We want to find the biaxial strain in the (010) plane at which the mean nearest-neighbour distance of GaCu4Ag2Sn (Amm2) comes to 2.576 Å, to within 0.001 Å, using PBEsol calculations in the unnamed code. The setup allows runs at -2, -1, 0, +1 and +2 % only, and nothing in between.

At -1 %, the starting point, the result is 2.581 Å. Our current value was too high. Physics helps here: stretching a crystal usually moves its atoms apart. That fixes the side of the next setting, -2 %, and the run there gave 2.577 Å. This result is inside the tolerance, so the search is complete.